A target density among crystals of space group Pm-3m

The goal is a density of 10.21 g/cm³, with a tolerance of 0.50 g/cm³, among 15 crystals of space group Pm-3m. We work through them one by one with PBE calculations in VASP 6.6.1. The mean atomic mass of every candidate is known in advance, so here it is.

```
candidate  mean atomic mass (u)
Ru3TeC                    88.56
Mg3BeS                    22.80
Ge3P5                     46.59
Pb4O                     168.96
Hf3F2                    114.69
Ta4N3                    109.40
Rb4Br3                    83.08
Ta4O                     147.96
Ti3ZnH                    42.00
Mo3P4                     58.82
YSb3As4                   94.23
Y3VCo                     75.32
Si2C3                     18.44
ScIn3Rh                   98.47
InP                       72.90
```

Among crystals of space group Pm-3m, a higher mean atomic mass has mostly gone with a higher density in earlier results, so we can use the mean atomic mass as a guide. For the first run we take Ta4O and get 15.53 g/cm³. Since that's too high, we look for a lower mean atomic mass. For YSb3As4 the mean atomic mass is 94.23 u, and the result is 5.97 g/cm³. A straight line through the last two results puts the target at a mean atomic mass of about 118.06 u. Of the crystals left, Hf3F2 comes nearest with 114.69 u, and it gives 10.33 g/cm³. So this crystal is the match, and the search ends after three runs.